The goal is a minimum direct gap of 2.01 eV for CeO2 (fluorite), within 0.01 eV. We vary the biaxial strain in the (001) plane and calculate with PBEsol in VASP 6.6.1. Calculations are available only at 0, +0.75, +1.5 and +2.25 %.

At 0 %, the result is 2.05 eV. The search began at an end of the available settings. That result exceeds the target. The next candidate is +0.75 %, on the only side left. It yields 2.01 eV. The result lies within the tolerance. The search ends after two runs.